The biaxial strain in the (0001) plane is varied until the volume per atom of AlGaCu2O4 (P-3m1) lies within 0.030 Å³ of 10.565 Å³. The volume per atom is obtained with SevenNet-l3i5 in SevenNet 0.13.0. Only the settings -1.2, 0, +1.2 and +2.4 % are available for calculation.

The search starts at 0 %, which gives 10.771 Å³.

The search has so far given a value that is too high. We used the fact that stretching a crystal usually gives it more volume to choose the next setting. That setting is -1.2 %. The result is 10.567 Å³. This result matches the target of 10.565 Å³ within the tolerance. The search ends here, after two runs.